This section seeks the biaxial strain in the (001) plane at which MnZnO2 (Pmc2_1) attains a volume per atom of 12.88 Å³, to within 0.02 Å³, using PET-OMat-S as implemented in UPET 0.3.1. Calculations are available only at -3, -2, -1 and 0 %, so the answer can be given only in terms of these settings.

Starting at 0 %, the first run returns 13.28 Å³. It is established that stretching a crystal usually gives it more volume. As the value found up to this point is too high, the search continued at −2 %, where the calculation gave 13.02 Å³. Drawing a straight line through the two most recent runs places the target at roughly −3.1 %, so the next run is made at the nearest available setting, −3 %, and gives 12.88 Å³. No further calculation is required, as this result already lies within the tolerance.